We now use VASP 6.6.1 and PBE to find out at what biaxial strain in the (001) plane the minimum optical phonon frequency of LaH2 (fluorite) comes to 789.1 cm⁻¹, allowing a tolerance of 1.0 cm⁻¹. You cannot pick any setting you like, though. A run can be carried out at -1, -0.5, 0, +0.5 and +1 % only.

We begin at -0.5 %, which gives 805.2 cm⁻¹. That is too high, and a single run cannot tell us which way to go, so we make a second run at 0 %. It gives 800.2 cm⁻¹.

Fitting a straight line to the last two runs puts the target at about +1.11 %. Running at the nearest available setting, +1 %, we obtain 788.8 cm⁻¹. This lies within the tolerance, so the search is finished after three runs.